## Locating a prescribed minimum direct gap within crystals of three elements

The aim is to find, among 10 crystals of three elements, one with a minimum direct gap of 1.770 eV, within 0.200 eV. Candidates are calculated one after the other with SCAN in VASP 6.6.1. All calculations start from structures relaxed earlier with r2SCAN.

The candidates and their known mean atomic masses:

| candidate | mean atomic mass (u) |
|---|---|
| AlIn7P8 (P-42m) | 67.41 |
| KSbS2 (C2/c) | 56.24 |
| Si5SnN8 (Pm) | 26.51 |
| B3AsP2 (P3m1) | 28.22 |
| ScAl3N4 (Cm) | 22.74 |
| Y4P2Te3 (P-43m) | 88.93 |
| Al2SiO5 (P-1) | 20.26 |
| AlBO3 (R-3c) | 17.16 |
| Zr3TiO8 (Pmm2) | 37.46 |
| SiGeO4 (P321) | 27.45 |

Among crystals of three elements, a higher mean atomic mass has mostly gone with a smaller minimum direct gap in earlier results. The search uses this as a guide. First, Y4P2Te3 is calculated. Result: 0.337 eV. Since the value is below the target, the search moves to a lower mean atomic mass. AlIn7P8, at 67.41 u, yields 1.253 eV. A straight line through the two latest results gives a mean atomic mass of about 55.26 u. KSbS2 comes nearest with 56.24 u, and its result is 1.831 eV. This crystal is the one sought, and the search stops after three runs.